### Which of the crystals that contain lead has the wanted minimum direct gap

Among 14 crystals that contain lead, we look for one with a minimum direct gap of 1.321 eV, to within 0.060 eV. Each candidate is calculated in turn with PBEsol, using GPAW 26.7.0. Before these calculations, the structures had been relaxed with a different method, r2SCAN.

Each candidate's mean atomic mass is known in advance. Here they are.

| candidate | mean atomic mass (u) |
|---|---|
| Cu2PbO2 (C2/c) | 73.3 |
| Ca2ZrPbO6 (Fm-3m) | 47.5 |
| SnPbO3 (cubic perovskite) | 74.8 |
| SnPbBr2F2 (P4mm) | 87.3 |
| PbSO3 (P2_1/m) | 57.5 |
| ZnSnPbSe4 (I-4) | 101.0 |
| HfTi2Pb3O9 (Cmmm) | 69.3 |
| SrSn2PbO6 (P4/mmm) | 62.8 |
| Ti2SnPb3O9 (Pm) | 65.3 |
| NaPbI3 (cubic perovskite) | 122.2 |
| NbPb2BiO6 (Amm2) | 81.2 |
| CdPbSe2 (P3m1) | 119.4 |
| SnPbI2F2 (P4mm) | 103.0 |
| NbAlPb2O6 (Amm2) | 63.0 |

In earlier results for crystals that contain lead, the mean atomic mass and the minimum direct gap mostly move in opposite directions: a higher mean atomic mass tends to come with a smaller minimum direct gap. This informs which candidate we take.

First we calculate PbSO3 and obtain 3.111 eV.

Since the value is too high, we pick a candidate with a higher mean atomic mass. That is NaPbI3, at 122.2 u, which yields 1.317 eV.

This is the crystal we were looking for, and the search ends here.